The question considered here is which of 13 crystals of space group Cc reaches a Debye temperature of 220 K to within 10 K. Calculations in UPET with PET-OMAD-S address it, candidate by candidate. Values of the mean nearest-neighbour distance, obtained in earlier calculations, are available for all candidates and are given below.

| candidate | mean nearest-neighbour distance (Å) |
|---|---|
| BaSbCl | 2.90 |
| Al2S3 | 2.23 |
| CuGe2As3 | 2.37 |
| In2CdSnAs3P | 2.58 |
| SiSe2 | 2.29 |
| Ga2TeSeS | 2.39 |
| AgHgPS3 | 2.25 |
| AlGaTeS2 | 2.34 |
| HfSiGeN4 | 1.80 |
| Ag2HgSnTe3S | 2.60 |
| Zn4Te3S | 2.48 |
| ZnBeCdTe3 | 2.53 |
| AlInS3 | 2.27 |

The choice of candidates draws on earlier results for crystals of space group Cc, which indicate that a larger mean nearest-neighbour distance mostly goes together with a lower Debye temperature. The first candidate is AlInS3, with a Debye temperature of 260 K. To lower the result, a candidate with a larger mean nearest-neighbour distance is selected, namely CuGe2As3 (2.37 Å). It yields 285 K. Against the expected tendency, CuGe2As3 takes the value further from the target. Evidently, the mean nearest-neighbour distance does not determine the outcome on its own. To lower the result, a candidate with a larger mean nearest-neighbour distance is selected, namely ZnBeCdTe3 (2.53 Å). It yields 215 K. With this result, the crystal sought has been found, the target of 220 K having been met after three runs.